This search looks for the pressure that gives KBr (rock salt) a lattice parameter a of 6.51 Å, within 0.02 Å. All runs use MACE-MPA-0 in MACE 0.3.16. Only a fixed set of settings is available for runs, namely 0, 1, 2 and 3 GPa.

The first run, at 0 GPa, gives 6.69 Å.

Running 2 GPa next gives 6.46 Å. The choice of side comes from the fact that pressure usually shortens the lattice parameters, and the value before it was too high.

With 0 GPa and 2 GPa on either side of the target, 1 GPa is the natural next step. It gives 6.57 Å.

So the target of 6.51 Å is bracketed by two neighbouring settings, 1 GPa and 2 GPa, without either being close enough. The closest result is 6.46 Å, for 2 GPa. A linear estimate between the two puts the crossing at about 1.5 GPa.